Among 11 crystals that contain antimony, we seek one with a minimum direct gap of 2.35 eV to within 0.05 eV, calculating the minimum direct gap with revPBE in FLEUR for one candidate at a time. The geometries used here were obtained from earlier relaxations with PBE.

The table below lists the previously known mean atomic mass of each candidate.

| candidate | mean atomic mass (u) |
|---|---|
| Al2GaInSb4 (P-4m2) | 91 |
| Al4SbAsP2 (P-42m) | 46 |
| AlIn2SbP2 (I-4m2) | 73 |
| TlSbTe2 (R-3m) | 145 |
| BaMg2Sb2 (P-3m1) | 86 |
| AlGaSbAs (Pmm2) | 73 |
| GaAlSb2 (R3m) | 85 |
| Sb2O3 (P-3m1) | 58 |
| Al5GaSb6 (P3m1) | 78 |
| B6Sb (R-3m) | 27 |
| GaAlSb2 (Pmn2_1) | 85 |

The choice of candidates is guided by the observation, from earlier results for crystals that contain antimony, that a higher mean atomic mass tends to coincide with a smaller minimum direct gap.

For the first candidate, Al4SbAsP2, the calculated minimum direct gap is 0.64 eV. The result is below the target, so B6Sb, with a lower mean atomic mass of 27 u, is calculated next and gives 2.33 eV. Agreement with 2.35 eV is achieved within the tolerance, identifying this crystal as the one sought.